## Finding the strain along [001] under uniaxial stress that gives Nb3Au2 (I4/mmm) a set volume per atom

We want the strain along [001] under uniaxial stress at which the volume per atom of Nb3Au2 (I4/mmm) reaches 17.176 Å³, within 0.020 Å³. OFR2 calculations in VASP 6.6.1 answer this. The runs exist for -3, -1.5, 0, +1.5 and +3 %, and for no other settings.

Run one uses +3 % and yields 17.510 Å³. Here stretching a crystal usually gives it more volume. Our result is too high, so +1.5 % is the sensible next step. It yields 17.430 Å³.

We draw a straight line through the last two results. It hits the target near -3.3 %. We run at -3 %, the closest setting, and get 17.174 Å³. This is close enough. We end the search here.